Mean nearest-neighbour distance of YSc4In3N8 (Pm) as a function of biaxial strain in the (001) plane

This section determines, by PBEsol calculations in VASP, the biaxial strain in the (001) plane that brings the mean nearest-neighbour distance of YSc4In3N8 (Pm) to 2.2582 Å within 0.0020 Å. Calculations are available only at the following settings: -1.6, -0.8, 0, +0.8 and +1.6 %.

The search begins at +1.6 %, where the value obtained is 2.2772 Å. It is known that stretching a crystal usually moves its atoms apart. With the present value too high, the next run uses +0.8 % and gives 2.2700 Å. The linear estimate based on the last two runs is −0.51 %. At −0.8 %, the nearest setting available, the result is 2.2547 Å. Bracket: −0.8 % to +0.8 %. Next run at 0 %: 2.2625 Å. Settings −0.8 % and 0 % are adjacent, and the target 2.2582 Å falls between their results. Neither lies within the tolerance. Closest setting: −0.8 %, with 2.2547 Å. Estimated setting for the target, by linear interpolation: about −0.44 %.

The runs are summarized in the following table, in chronological order.

```
strain (%)  mean nearest-neighbour distance (Å)
1.6                                      2.2772
0.8                                      2.2700
−0.8                                     2.2547
0                                        2.2625
```